Finding the right thickness of a film with (100) faces for a chosen mean nearest-neighbour distance in Al2Cu (C2/m)

Calculations with PBEsol, run in GPAW, are used here to find the thickness of a film with (100) faces that brings the mean nearest-neighbour distance of Al2Cu (C2/m) to 2.5416 Å within 0.0020 Å. Here the choice is restricted: a run can be set up at 4, 8, 11.9 and 15.9 Å, but nowhere else.

The first run, at 15.9 Å, gives 2.5660 Å. With the first run at a limit of the range and its value too high, the remaining candidates all lie on one side. Trying 8 Å next gives 2.5416 Å. With that, the target of 2.5416 Å is met within the tolerance after two runs.